Calculations with GFN1-xTB in tblite are used to find the biaxial strain in the (0001) plane that brings the mean nearest-neighbour distance of Al2AsP (R3m) to 2.382 Å, within 0.001 Å. Calculations are available only at the following settings: -1, -0.5, 0, +0.5 and +1 %.

A first run is made at 0 %. It gives 2.386 Å. The result is too high, and because stretching a crystal usually moves its atoms apart, the next setting is −0.5 %. It yields 2.382 Å. With this value inside the tolerance, the search is complete after two runs.